We look among 10 films with (001) faces for one with an electron affinity of 2.22 eV, within 0.20 eV. The electron affinity is calculated for one candidate at a time, with HSE06@PBE in GPAW 26.7.0. We used structures relaxed with PBE. The table lists the band gap of each candidate, taken from earlier calculations.

| candidate | crystal structure | film | band gap (eV) |
|---|---|---|---|
| Si4Ge(001) | C2/m | 8.3 Å, H-capped | 2.2 |
| SiGe(001) | Pmma | 11.2 Å, H-capped | 1.8 |
| LiAlO2(001) | P4_12_12 | 7.9 Å | 5.4 |
| NaF(001) | rock salt | 7.0 Å | 7.6 |
| ZnS2(001) | Pa-3 | 6.0 Å | 2.5 |
| CsAgCl2(001) | Cmcm | 8.7 Å | 4.2 |
| GeO2(001) | rutile | 8.7 Å | 2.0 |
| PbSe(001) | rock salt | 9.3 Å | 1.2 |
| MgO(001) | rock salt | 8.5 Å | 5.0 |
| SnO2(001) | rutile | 9.7 Å | 2.0 |

The choice follows a trend from earlier results for films with (001) faces: where the band gap is larger, the electron affinity is mostly smaller. First, NaF(001): the electron affinity is 0.99 eV. Since the value is too low, we try LiAlO2(001). Its band gap of 5.4 eV is smaller. The result is 2.23 eV. The tolerance is met. The search is complete after two runs.